This search asks which of 10 boron vacancies in crystals that contain antimony reaches a defect formation energy of 0.764 eV, within 0.100 eV. We use PBEsol in VASP and calculate one candidate at a time. We begin with what earlier calculations tell us: the maximum shift of a host atom of every candidate, shown in the table below.

| candidate | crystal structure | defect | max. shift of a host atom (Å) |
|---|---|---|---|
| B5SbAs4 | R3m | B vacancy (site 3 of 5), cell of 29 atoms | 0.1 |
| BSb | – | B vacancy, sheet, cell of 31 atoms | 0.2 |
| Al2InBSb4 | Pmm2 | B vacancy, cell of 31 atoms | 0.3 |
| AlBSbN | R3m | B vacancy, cell of 27 atoms | 0.2 |
| B3SbAsP | P3m1 | B vacancy (next to 1 As and 3 P), cell of 23 atoms | 0.1 |
| AlBSbAs | Pmm2 | B vacancy, cell of 31 atoms | 0.3 |
| AlBSb2 | R3m | B vacancy, cell of 27 atoms | 1.5 |
| B2SbAs | R3m | B vacancy (next to 1 As and 3 Sb), cell of 31 atoms | 0.1 |
| GaB3SbAs3 | Pmm2 | B vacancy (site 2 of 3), cell of 31 atoms | 0.2 |
| Ga3BSbP3 | P3m1 | B vacancy, cell of 31 atoms | 1.6 |

A useful guide here comes from earlier results for boron vacancies in crystals that contain antimony. In these, a larger maximum shift of a host atom is mostly found together with a lower defect formation energy, and we chose candidates accordingly.

We start with the B vacancy in AlBSb2. Its defect formation energy is -1.368 eV. That is too low. The next candidate should have a smaller maximum shift of a host atom, so we choose the B vacancy in Al2InBSb4, with 0.3 Å, and obtain -0.261 eV. We need to bring the value up, so the next crystal should have a smaller maximum shift of a host atom. We pick the B vacancy in B5SbAs4 (0.1 Å) and get 2.242 eV. This is too high, so we next take a crystal with a larger maximum shift of a host atom: the B vacancy in BSb, whose maximum shift of a host atom is 0.2 Å. It gives 0.769 eV. So this is the crystal that was sought, and the search ends at this point.